The question is which of 9 crystals that contain silicon has an effective electron mass of 0.38 mₑ, within 0.01 mₑ. The effective electron mass is calculated with GLLB-SC in GPAW 26.7.0, one candidate at a time. Before these calculations, the structures had been relaxed with a different method, PBEsol. Here are the band gaps of the candidates, taken from calculations done before:

```
candidate,structure,band gap (eV)
SiO2,P6_222,9.70
ZrSi5N8,I-4,5.52
SiGe3Sn2N8,Cm,2.21
NaSi,C2/c,2.40
Si4GeSn,C222_1,0.77
Si5SnC6,Pm,1.87
SiGe5N8,Pm,4.18
Hf2SiN4,R3m,1.17
SiGeO4,Cmmm,5.36
```

Among crystals that contain silicon, a larger band gap has mostly gone together with a larger effective electron mass in earlier results, and we can use that to pick candidates. I started with SiGe3Sn2N8, which gives 0.19 mₑ. The result is below the target, so I moved to a crystal with a larger band gap, namely SiGeO4 (5.36 eV). That gives 0.38 mₑ. So this crystal is the one, found after two runs.